The task is to find, among 8 crystals of four elements, a crystal whose minimum direct gap is 1.457 eV, to within 0.050 eV. Each candidate is calculated in turn with rev-vdW-DF2 in VASP. Before these calculations, the structures had been relaxed with another method, r2SCAN+D3(BJ). Each candidate's mean atomic mass is known in advance. The values are as follows.

```
candidate  structure  mean atomic mass (u)
Cu2WP2Cl2       Fmm2                    63
H9C14NO       P2_1/c                     8
W3MoSeS7        P3m1                    79
WMoSeS3           Cm                    76
H7C14N2Cl        P-1                    10
SiSnSe3S        P3m1                    69
ZrHfTiS6          R3                    57
H7C14N2F         P-1                     9
```

Earlier results for crystals of four elements show that those with a higher mean atomic mass mostly have a larger minimum direct gap, and this guides the choice of candidates.

The first candidate is SiSnSe3S, with a minimum direct gap of 0.965 eV. Below the target: a higher mean atomic mass is needed, and W3MoSeS7, at 79 u, gives 1.431 eV. This matches the target within the tolerance, so this crystal is the one we were looking for.